**Finding the biaxial strain in the (0001) plane that gives MoSn2 (P6_222) the wanted strain normal to the plane**

Which biaxial strain in the (0001) plane gives MoSn2 (P6_222) a strain normal to the plane of 0.5 %, within 0.1 %? Calculations with PBE in VASP settle this. Only -1.6, -0.8, +0.8 and +1.6 % are available as settings for the runs.

We begin with −1.6 %, which gives 1.1 %. The current value is too high. Physics tells us that a crystal that is stretched in a plane usually gets thinner across it. On that basis we pick −0.8 % next and get 0.5 %. The result falls within the tolerance, and we stop after two runs.